The question is at what biaxial strain in the (001) plane the volume per atom of Zn3BiP (Pmm2) equals 21.78 Å³, give or take 0.02 Å³. Each run is a PBEsol calculation in VASP 6.6.1. The choice is limited to 0, +0.8, +1.6 and +2.4 %. Settings in between can't be run.

We start at +2.4 % and get 21.89 Å³. The value so far is too high. Since stretching a crystal usually gives it more volume, the next setting to try is +1.6 %. It gives 21.78 Å³. Good enough. The search is finished.